Goal: a shear modulus of 71 GPa, within 1 GPa, among 11 crystals of space group Pm that contain palladium. One candidate per run, calculated with MACE-MPA-0 in MACE.

The table lists the volume per atom for each candidate, taken from earlier calculations.

| candidate | volume per atom (Å³) |
|---|---|
| Ti3PdSi4 | 14.76 |
| NiPd3Pt2Si2Ge | 14.33 |
| AlCd2Pd | 19.34 |
| PdPt2RuSi2Ge2 | 15.52 |
| CoPd3Si4 | 13.95 |
| Co3Pd3Si2Ge | 13.12 |
| Co2NiPdSi3Ge | 12.87 |
| Co10Ag3Pd | 12.95 |
| NiPd3Pt2Si3 | 14.01 |
| PdIr3SiGe3 | 15.70 |
| Ti5Pd3Si8 | 14.73 |

Among crystals of space group Pm that contain palladium, earlier results show that a larger volume per atom mostly goes with a lower shear modulus. This guides the choice of candidates.

1. The search starts with AlCd2Pd, whose shear modulus comes out as 20 GPa.
2. This is too low, so the next candidate has a smaller volume per atom: Co3Pd3Si2Ge, with 13.12 Å³. It gives 60 GPa.
3. The result lies below the target, so the search moves to a smaller volume per atom. Co2NiPdSi3Ge, at 12.87 Å³, gives 72 GPa.

This crystal is the one sought, and the search ends.